The task is to find, among 13 crystals of space group P3m1, one with a minimum optical phonon frequency of 164.44 cm⁻¹, to within 6.00 cm⁻¹. Each candidate needs its own r2SCAN calculation in the unnamed plane-wave code.

The table below lists the bulk modulus of each candidate, taken from earlier calculations.

| candidate | bulk modulus (GPa) |
|---|---|
| SiSnC2 | 172.61 |
| SiGe4Sn | 66.58 |
| AlAgS2 | 84.78 |
| Hg3TeSeS | 47.41 |
| Zn2CdHgS4 | 66.14 |
| Zn3TeS2 | 64.92 |
| In6Sb3As2P | 50.36 |
| Al4SbAs2P | 71.88 |
| HfNbCN | 284.40 |
| TaWGe | 179.59 |
| GaAlP2 | 88.94 |
| Al3CuAg | 104.06 |
| MgSiN2 | 163.58 |

The choice follows a trend from earlier results for crystals of space group P3m1. Where the bulk modulus is higher, the minimum optical phonon frequency is mostly higher as well.

For Hg3TeSeS, the first candidate, you obtain 14.61 cm⁻¹. Since the value falls short of the target, TaWGe comes next, with a higher bulk modulus of 179.59 GPa. It gives 87.29 cm⁻¹. The result lies below the target. You move to a higher bulk modulus and pick HfNbCN (284.40 GPa), which yields 161.67 cm⁻¹. The value is close enough to 164.44 cm⁻¹, so this crystal is the answer.